### MgTe (zinc blende): the biaxial strain in the (110) plane required for a prescribed mean nearest-neighbour distance

For MgTe (zinc blende), we searched for the biaxial strain in the (110) plane yielding a mean nearest-neighbour distance of 2.791 Å within 0.001 Å, with each run calculated at the PET-MAD-S 1.6 level in UPET 0.3.1. Runs can be carried out only at -0.5, 0, +0.5 and +1 %, with no intermediate settings.

The search starts at 0 % with a result of 2.798 Å. It is known that stretching a crystal usually moves its atoms apart. As the value reached so far is too high, the search moves to the side this points to, where −0.5 % gives 2.791 Å. With 2.791 Å at −0.5 %, the target of 2.791 Å is reached after two runs.